This section determines, by calculation with PBEsol in VASP 6.6.1, the biaxial strain in the (0001) plane that gives MgZnGe2O6 (R3) a band gap of 2.2 eV to within 0.1 eV. At settings other than 0, +1.5, +3 and +4.5 %, no runs could be done.

A first run is made at +1.5 %. It gives 2.7 eV. As the value is too high and its dependence on the setting is not yet known, a second calculation is performed at 0 %. It yields 2.9 eV. By a linear estimate based on the last two runs, the target lies at about +5.3 %. The next run is therefore at +4.5 %, with the result 2.1 eV. This lies within the tolerance, and the search ends after three runs.